The question here is which of 12 crystals with the fluorite structure has a linear thermal expansion coefficient at 300 K of 5.1 ×10⁻⁶/K, within 0.6 ×10⁻⁶/K. The linear thermal expansion coefficient at 300 K is calculated with LDA in Quantum ESPRESSO, for one candidate at a time. Earlier calculations provide the shear modulus for every candidate, as collected below.

| candidate | shear modulus (GPa) |
|---|---|
| CaF2 | 47.51 |
| CoSi2 | 76.78 |
| SrF2 | 37.88 |
| LaH2 | 32.76 |
| SrCl2 | 16.78 |
| BaCl2 | 13.91 |
| CaCl2 | 17.32 |
| BaF2 | 27.08 |
| HgF2 | 18.93 |
| NbH2 | 83.68 |
| VH2 | 99.85 |
| CaH2 | 34.42 |

Earlier results for crystals with the fluorite structure show that those with a higher shear modulus mostly have a smaller linear thermal expansion coefficient at 300 K. This guides the choice among the candidates.

We begin with CaH2, for which the calculation gives 11.0 ×10⁻⁶/K. Being too high, this points towards a higher shear modulus. The candidate CaF2, with a shear modulus of 47.51 GPa, gives 15.8 ×10⁻⁶/K. That CaF2 moves the result away from the target runs against the rule of thumb and indicates that more than the shear modulus is involved. The search continues from here. To bring the result down, a crystal with a higher shear modulus is chosen, namely VH2 at 99.85 GPa, and it yields 4.5 ×10⁻⁶/K. This meets the target 5.1 ×10⁻⁶/K within the tolerance, and the search among the crystals concludes after three runs.